Among 10 crystals that contain fluorine, we look for one whose volume per atom equals 11.913 Å³ within 0.600 Å³. GPAW calculates the volume per atom at the SCAN level for one candidate at a time. The mean atomic mass is known beforehand for each candidate:

\begin{tabular}{lr}
\hline
candidate & mean atomic mass (u) \\
\hline
Na3YF6 (Fm-3m) & 27 \\
AlF3 (ReO3 type) & 21 \\
RbF (P6\_3/mmc) & 52 \\
TlF (rock salt) & 112 \\
CsKPtF6 (F-43m) & 53 \\
Cs2SiF6 (Fm-3m) & 45 \\
CsKPdF6 (F-43m) & 44 \\
RbF (zinc blende) & 52 \\
Na3InF6 (Fm-3m) & 30 \\
K3TeF (Pm-3m) & 53 \\
\hline
\end{tabular}

Earlier results for crystals that contain fluorine show that a higher mean atomic mass mostly goes with a larger volume per atom. This guides the choice of the next candidate. Starting with Na3InF6, we obtain 14.694 Å³. The result exceeds the target. We move to a lower mean atomic mass and take AlF3 (21 u), which yields 11.574 Å³. This crystal fits the target of 11.913 Å³, and the search stops here.